For SrGaGeH (P3m1), we look for the biaxial strain in the (0001) plane at which the volume per atom comes to 19.2 Å³ within 0.1 Å³. All runs use PBEsol and are done in Quantum ESPRESSO. Runs can be done at 0, +1, +2 and +3 %, but not at any setting in between or beyond.

The search begins at 0 %, with a result of 18.5 Å³. The current result is too low. Given that stretching a crystal usually gives it more volume, the setting +2 % is the sensible next step, and it yields 19.0 Å³. A straight line through the last two runs reaches the target at about +2.8 %. The nearest available setting is +3 %, which gives 19.3 Å³. This result is close enough, so no further runs are needed.